This search covers 10 crystals that contain calcium, and the aim is a volume per atom of 23.98 Å³ within 0.60 Å³. Candidates are calculated one by one with PET-MAD-S 1.6 in UPET 0.3.1.

Known in advance, the mean atomic mass of the candidates is shown below.

| candidate | mean atomic mass (u) |
|---|---|
| SrCaF4 (P4/nmm) | 33.95 |
| CaSn3Se4 (Pm-3m) | 89.01 |
| BaCaPd2Si2 (Pmm2) | 74.40 |
| CaLa (P4/mmm) | 89.49 |
| CaLa2Se4 (I-42d) | 90.54 |
| Ca2MgWO6 (Fm-3m) | 38.43 |
| CaAgAs (P-62m) | 74.29 |
| CaCu2Si2 (I4/mmm) | 44.67 |
| CaMg2As2 (P-3m1) | 47.71 |
| Ca2Li2Mg2O5 (P-3m1) | 20.24 |

Among crystals that contain calcium, a higher mean atomic mass has mostly gone with a larger volume per atom in earlier results. The choice of candidates follows this trend.

The search opens with CaSn3Se4, which gives 27.17 Å³. Too high. Next comes CaAgAs, whose mean atomic mass is lower, at 74.29 u, and its result is 21.32 Å³. According to a straight line through the last two points, a mean atomic mass of about 80.98 u should meet the target. The closest remaining choice, BaCaPd2Si2 at 74.40 u, gives 23.75 Å³. Thus the crystal being looked for is found after three runs.